At what biaxial strain in the (100) plane does the mean nearest-neighbour distance of Si2GeN4 (Pm) come to 1.743 Å, to within 0.001 Å? I looked for it with PBEsol, run in Quantum ESPRESSO. Any run would have to use one of -3, -2, -1 and 0 %.

The first run, at -1 %, gives 1.749 Å.

Right now the value is too high. Since stretching a crystal usually moves its atoms apart, I moved to -3 %. The value there is 1.736 Å.

A straight line through the last two runs reaches the target at about -1.9 %. The nearest available setting is -2 %, which gives 1.743 Å.

That is within the tolerance, so the search stops here.